How the biaxial strain in the (10-10) plane must be set to reach the wanted density in VSi2 (P6_422)

Task: determine the biaxial strain in the (10-10) plane for which the density of VSi2 (P6_422) equals 4.865 g/cm³ to within 0.020 g/cm³, using r2SCAN calculations in the unnamed code. Only -4.5, -3, -1.5 and 0 % may be used as settings for the runs.

The first run, at 0 %, gives 4.746 g/cm³. The current result is too low. Given that stretching a crystal usually lowers its density, −3 % is the sensible next choice, and it yields 4.985 g/cm³. A straight line through the last two runs reaches the target at about −1.5 %. The nearest available setting is −1.5 %, which gives 4.866 g/cm³. The result agrees with the target of 4.865 g/cm³ within the tolerance, so no further runs are needed.